We looked for the biaxial strain in the plane normal to [001] at which the pressure of Y (hcp) comes to 0.5 GPa, give or take 0.1 GPa. All runs were done with r2SCAN in the unnamed plane-wave code. We only have calculations at -3.02, -2.54, -0.72 and +1.21 %, so those are the settings to choose from.

We start at -3.02 %, which gives 2.0 GPa. So far the result is too high. We know that stretching a crystal lowers the pressure in it, so the search moves to -2.54 %. That run gives 1.7 GPa. Going by a straight line through the last two runs, the target should be at about -0.62 %. Running at the nearest setting, -0.72 %, gives 0.5 GPa. With 0.5 GPa at -0.72 %, the target of 0.5 GPa is met after three runs.